We seek the number of layers at which HfSe2 (CdI2 type) has a band gap of 0.381 eV, to within 0.008 eV. The answer comes from PBE+D3(BJ) calculations run in VASP. No settings other than 1, 2, 3 and 4 layers can be run.

A first run at 1 layer gives 0.524 eV.

The opening run, at an outermost setting, returned a value above the target. All remaining candidates lie on one side of it. The search continues with 3 layers, which gives 0.382 eV.

The target of 0.381 eV is thus met within the tolerance. The search ends after two runs.